Runs with revPBE in ABINIT 10.8.3 are to find the biaxial strain in the (111) plane at which the density of BaS (rock salt) is 4.18 g/cm³, within 0.01 g/cm³. Settings other than -1.5, -0.75, 0, +0.75 and +1.5 % cannot be run.

Start at 0 %, giving 4.10 g/cm³. Stretching a crystal usually lowers its density. With the value too low, this points to -0.75 %, which gives 4.14 g/cm³.

The last two points, joined by a straight line, give about -1.50 %. Closest available is -1.5 %, giving 4.18 g/cm³. This is within tolerance, and the search ends after three runs.